**Mean nearest-neighbour distance of Hf2P (P-62m) as a function of biaxial strain in the (0001) plane**

Using VASP with r2SCAN, runs for Hf2P (P-62m) at different values of biaxial strain in the (0001) plane are made until the mean nearest-neighbour distance comes within 0.0020 Å of 2.6924 Å. Runs can be done at -3, -1.5, 0, +1.5 and +3 % only.

Starting point -1.5 % yields 2.6660 Å.

Result too low at this point. It is known that stretching a crystal usually moves its atoms apart. Following that, +1.5 % was tried and gave 2.6936 Å. That is within tolerance, so the search stops here.